The aim of this numerical experiment is to find the biaxial strain in the (001) plane at which the minimum direct gap of GaIn3P4 (Cm) reaches 0.84 eV, within 0.01 eV, using r2SCAN calculations in VASP 6.6.1. The crystal structures were taken from an earlier relaxation with PBE. Runs are available at -1.5, -0.75, 0, +0.75 and +1.5 % and at no other setting.

We begin at -0.75 %, where the calculation yields 0.90 eV. The result lies above the target. One run alone does not reveal the direction in which to move, so we try +0.75 % next and obtain 0.84 eV. The target of 0.84 eV is thus met within the tolerance, which concludes the search.